For ZrHfNb2N4 (P2/m), we searched for the biaxial strain in the (001) plane at which the strain normal to the plane equals 1.05 % to within 0.20 %, using PET-OMat-S as implemented in UPET. The setting can take only the values -1.6, -0.8, +0.8 and +1.6 %, and no other values were available for the calculations.

The first run, at +1.6 %, gives −1.84 %.

Our value is too low. We know that a crystal that is stretched in a plane usually gets thinner across it, so the next setting to try is −0.8 %, and it yields 0.98 %. This is within the tolerance, so the search is complete.